Strain along [110] under uniaxial stress required for a target volume per atom in Si2GeC (P-4m2)

The question considered is which strain along [110] under uniaxial stress brings the volume per atom of Si2GeC (P-4m2) to 15.028 Å³, with a tolerance of 0.009 Å³. It is answered by r2SCAN calculations in VASP. Calculations are available only at the following settings: -2.4, -1.6, -0.8 and 0 %.

The search begins at 0 %, where the result is 15.154 Å³. As stretching a crystal usually gives it more volume, and the value obtained so far was too high, the search continued with -0.8 %. The result was 15.093 Å³. A linear estimate from the last two results places the target near -1.65 %. The closest setting, -1.6 %, gives 15.033 Å³. The search therefore ends, having required three runs in total.

For reference, every run described above is collected in the table below, in chronological order.

```json
[
  {"strain (%)": 0, "volume per atom (Å³)": 15.154},
  {"strain (%)": -0.8, "volume per atom (Å³)": 15.093},
  {"strain (%)": -1.6, "volume per atom (Å³)": 15.033}
]
```